**Search among crystals of space group R-3m that contain bromine for a given formation energy**

Aim: find which of 12 crystals of space group R-3m that contain bromine has a formation energy of -0.88 eV/atom, within 0.04 eV/atom. The formation energy is calculated with r2SCAN in VASP 6.6.1, one candidate at a time.

For each candidate, earlier calculations provide the volume per atom. These values are listed below.

```
candidate   volume per atom (Å³)
Zn2SbBr                   23.570
K2SeBr3Cl3                29.769
Pb2BrN                    23.855
Zn2BiBr                   24.832
NaAuBr2                   25.184
Zn2AsBr                   20.504
AgAuBr2                   24.044
Mg2SbBr                   26.678
Cu2SbBr                   19.472
Ga4Br7                    31.965
Cu2H3BrO3                 11.030
In4Br7                    36.196
```

The choice uses a trend seen before in crystals of space group R-3m that contain bromine. Crystals of this kind with a larger volume per atom mostly have a lower formation energy. First candidate: In4Br7. Its formation energy comes out at -1.01 eV/atom. The last result is too low, so the search moves to a smaller volume per atom. Ga4Br7 (31.965 Å³) gives -0.86 eV/atom. This crystal meets the target. The search is complete.